The question here is at which pressure the lattice parameter c of AlGaIn2O6 (P-6m2) reaches 11.8176 Å, within 0.0080 Å. It is answered with WC calculations in SIESTA 5.4.2. For this question the available runs cover 0, 3, 6 and 9 GPa only.

A first calculation at 0 GPa returns 11.9808 Å.

Given that pressure usually shortens the lattice parameters, a result that is too high calls for a move toward 6 GPa. The run there gives 11.8627 Å.

By a linear estimate from the last two runs, the target should lie near 8.3 GPa. Using the closest available setting, 9 GPa, gives 11.8129 Å.

The value is close enough to the target of 11.8176 Å, which ends the search after three runs.